Finding the volume per atom at which Nb (Pm-3m) reaches a target pressure

Find the volume per atom at which Nb (Pm-3m) has a pressure of -11.1 GPa, within 1.0 GPa. The runs use BLYP in the unnamed plane-wave code. Only the settings 18.54, 19.382, 20.225, 21.91 and 23.596 Å³ can be used for runs.

At 20.225 Å³, the first run gives 4.9 GPa.

The value is too high. We know that a smaller volume means a higher pressure, so 23.596 Å³ is the setting to try, and it yields -10.7 GPa.

This is within the tolerance, and the search stops here, after two runs.